We look for the biaxial strain in the (001) plane at which InCu7O4 (C2/m) has an effective hole mass of 1.307 mₑ. A result within 0.007 mₑ of this counts as a match. All runs use PBE in GPAW. The settings available to us are limited to 0, +1.2, +2.4 and +3.6 %, so the search has to stay within these values.

Our first calculation is at +1.2 %, and the result is 1.395 mₑ. The value is above the target. With only one result, we do not yet know which direction lowers it, so we try +3.6 % next and get 1.305 mₑ. Because this is within the tolerance, the search is finished after two runs.